Out of 8 crystals that contain selenium, one is sought whose minimum direct gap equals 1.16 eV within 0.06 eV. The minimum direct gap is computed candidate by candidate with LDA in CP2K 2026.2. The table below lists the mean nearest-neighbour distance for each candidate. These values come from earlier calculations.

| candidate | structure | mean nearest-neighbour distance (Å) |
|---|---|---|
| SnSeS | P6_3mc | 2.617 |
| Ge3TeSeS | Cm | 2.581 |
| MoSeS | R3m | 2.429 |
| In8Se7S | Pm | 2.606 |
| MgZnSeS | Pmm2 | 2.384 |
| MgZnSe2 | P3m1 | 2.459 |
| MgCdTeSe | P3m1 | 2.631 |
| Zn4Te3Se | P-4m2 | 2.548 |

Among crystals that contain selenium, a larger mean nearest-neighbour distance mostly goes with a smaller value of the minimum direct gap, according to earlier results. The search uses this relation.

The search starts with In8Se7S, which gives 0.26 eV. Since the result is too low, a candidate with a smaller mean nearest-neighbour distance is chosen. MoSeS has a mean nearest-neighbour distance of 2.429 Å and gives 1.73 eV. The target lies below this value. The next crystal should have a larger mean nearest-neighbour distance, and Zn4Te3Se, at 2.548 Å, is chosen. Its result is 1.13 eV. This crystal is therefore the one sought, and the search ends.